## A search among crystals that contain lithium for a crystal with a given volume per atom

The volume per atom of 8 crystals that contain lithium is to be calculated with r2SCAN in VASP, one candidate at a time, until one meets 14.416 Å³ within 0.300 Å³. The following table collects the mean atomic mass, which is known in advance for all candidates.

\begin{tabular}{lrr}
\hline
candidate & structure & mean atomic mass (u) \\
\hline
Li2AgBi & Heusler & 82.68 \\
Li2GaPd & F-43m & 47.51 \\
Rb2LiSbI6 & Fm-3m & 106.10 \\
Li6BiSb & R-3m & 46.55 \\
Li2SnPbO4 & P-6m2 & 50.47 \\
NaLiAu2Ge2 & Imm2 & 94.86 \\
LiInO2 & I4\_1/amd & 38.44 \\
Li2TiO3 & C2/c & 18.29 \\
\hline
\end{tabular}

Previous results for crystals that contain lithium suggest that their volume per atom mostly rises with the mean atomic mass, being larger where the mean atomic mass is higher. This relation guided which candidates were tried.

The first calculation, for Li2AgBi, yields 18.755 Å³. This is too high, so a crystal with a lower mean atomic mass comes next: Li2SnPbO4, whose mean atomic mass is 50.47 u. It gives 14.403 Å³. Since this result lies within the tolerance, the crystal is the one sought, and no further candidates were needed.